Which of 16 crystals that contain gallium has a bulk modulus of 36 GPa, within 6 GPa? We calculate the bulk modulus of one candidate at a time with SevenNet-l3i5 in SevenNet. Earlier work has calculated the formation energy for all candidates. The table lists them.

| candidate | structure | formation energy (eV/atom) |
|---|---|---|
| NbGaPb2O6 | P4/mmm | -1.79 |
| Y2Sc3GaN6 | P3m1 | -1.51 |
| GaAlP2 | P-4m2 | -0.54 |
| Ga5InAs6 | P31m | -0.32 |
| LaGa2BiO6 | P4/mmm | -1.97 |
| AlGa2In2As4P | Cm | -0.34 |
| Ga6PN5 | Cm | -0.32 |
| Ti2GaSi | Pmc2_1 | -0.60 |
| GdGa2InO6 | Cm | -2.08 |
| Al3GaS6 | R-3 | -0.90 |
| AlGaCu | half-Heusler | -0.17 |
| LaGa3B4O12 | R32 | -2.37 |
| Al3Ga3As2P4 | Cm | -0.50 |
| GaInBi2 | P4_2/nmc | 0.05 |
| AlGa2In2Sb5 | P1 | -0.14 |
| Ga3In3TeSe5 | Pm | -0.38 |

For crystals that contain gallium, earlier results link the two properties in opposite directions: where the formation energy is higher, the bulk modulus is mostly lower. That pattern steers the search.

1. We begin with LaGa3B4O12, which gives 163 GPa.
2. Since the value lies above the target, we choose Al3Ga3As2P4 for its higher formation energy, -0.50 eV/atom. Its result is 74 GPa.
3. Too high. We turn to GaInBi2, whose formation energy is higher at 0.05 eV/atom, and obtain 28 GPa.
4. The last two results, joined by a straight line, suggest a formation energy of about -0.05 eV/atom. Among those left, AlGa2In2Sb5 (-0.14 eV/atom) fits best. Its result is 35 GPa.

This is the crystal the search is after, found after four runs.